We searched for the pressure that brought the band gap of GeSn3O4 (Cm) to 1.181 eV, within 0.020 eV, using rev-vdW-DF2 calculations in Quantum ESPRESSO. Only the settings 0, 1.5, 3 and 6 GPa were accessible to the calculations.

Starting at 0 GPa, the calculation returned 1.385 eV. The first result, obtained at the end of the available range, was too high. Only one direction was left to search, and 3 GPa was tried next. It gave 1.188 eV. This met the requirement, and no further runs were made.